## Adjusting pressure to reach a target change in volume per atom for K2ZrWO6 (P4/mmm)

The aim is to find the pressure at which the change in volume per atom of K2ZrWO6 (P4/mmm) reaches -6.083 %, within 0.200 %. This is determined with PBEsol calculations in VASP 6.6.1. Runs are available at 3, 6, 9 and 12 GPa and at no intermediate or further settings.

A first run at 6 GPa results in -3.304 %. The result is too high. A second run at 3 GPa is needed to see the direction of the change and gives -1.733 %. The straight line through the two most recent results crosses the target at about 11.3 GPa. At 12 GPa, the nearest setting available, the result is -6.067 %. At 12 GPa, the result of -6.067 % meets the target of -6.083 %. In total three runs were needed.